Which of 13 crystals that contain indium has a volume per atom of 21.42 Å³, within 0.80 Å³? To find out, we calculate the volume per atom with MACE-MPA-0 in MACE 0.3.16, one candidate at a time.

The mean atomic mass of every candidate is already known:

```
candidate      structure  mean atomic mass (u)
AlGaIn2As4          P3m1                  78.3
Al3InSb4           P-43m                  85.4
Sc4InN5             C2/m                  36.5
GaInBi2             P3m1                 150.6
LuIn3         Cu3Au type                 129.9
AlGa2InSbAs3        Pmm2                  78.5
Zn2Al3In            Fmm2                  54.4
InCuSn2            P-6m2                 103.9
ZnIn4CdS8          F-43m                  63.8
Ti3InO6               R3                  35.4
InNi2SbO6             R3                  45.0
ZnIn2O4           I4/mmm                  51.3
InNi4Bi            P-6m2                  93.1
```

The choice is guided by a pattern seen earlier in crystals that contain indium. Those whose mean atomic mass is higher mostly have a larger volume per atom.

Al3InSb4 goes first, and its volume per atom comes out at 31.32 Å³. The result is above the target, so we turn to a crystal with a lower mean atomic mass, namely InNi2SbO6 (45.0 u), which gives 11.45 Å³. The linear estimate from the last two results is a mean atomic mass of about 65.3 u. That makes ZnIn4CdS8, with 63.8 u, the nearest remaining match, and it gives 22.85 Å³. The last two results, joined by a straight line, reach the target at a mean atomic mass of about 61.4 u. Among the remaining crystals, Zn2Al3In is nearest with 54.4 u, giving 18.03 Å³. Here the search runs out of options. The results and the rule behind the search agree that the mean atomic mass should lie between 54.4 u and 63.8 u, and no candidate we have not yet tried comes within those bounds. For comparison, ZnIn4CdS8 got closest, at 22.85 Å³.